We looked for a crystal among 12 crystals that contain sulfur whose minimum direct gap is 1.2 eV, within 0.1 eV, calculating one candidate at a time using LDA in GPAW. Structures were relaxed with r2SCAN first, and the properties were then calculated on those fixed structures with a different method.

The candidates are listed below together with their mean atomic mass, which was already available.

| candidate | mean atomic mass (u) |
|---|---|
| Cd4SeS3 (Pm) | 78.10 |
| Ca2SeS (R-3m) | 47.80 |
| CdZnS2 (P-4m2) | 60.48 |
| SrAgSCl (P4/nmm) | 65.75 |
| ZnCd3Se2S2 (P3m1) | 78.08 |
| MgTiS3 (P1) | 33.67 |
| Zn2HgSe2S (Imm2) | 86.89 |
| ZnHgS2 (Cm) | 82.52 |
| HfCu2HgSeS3 (Cm) | 85.17 |
| Ca3SeS2 (P-6m2) | 43.89 |
| Mg2TeS (Cm) | 52.07 |
| Li2ScAsS4 (C2/m) | 32.75 |

The choice is guided by earlier results for crystals that contain sulfur. In these, crystals with a higher mean atomic mass mostly have a smaller minimum direct gap.

First in line is HfCu2HgSeS3. Its minimum direct gap is 0.7 eV. The result lies below the target. We therefore moved to a lower mean atomic mass and tried ZnCd3Se2S2 (78.08 u), which gives 0.4 eV. The result for ZnCd3Se2S2 moved away from the target, against the rule of thumb, so the mean atomic mass is not all that matters. The search continues. Since the value is too low, the next candidate should have a lower mean atomic mass. That is CdZnS2, at 60.48 u, and it yields 1.2 eV. So this is the crystal we were after, and no further candidates need checking.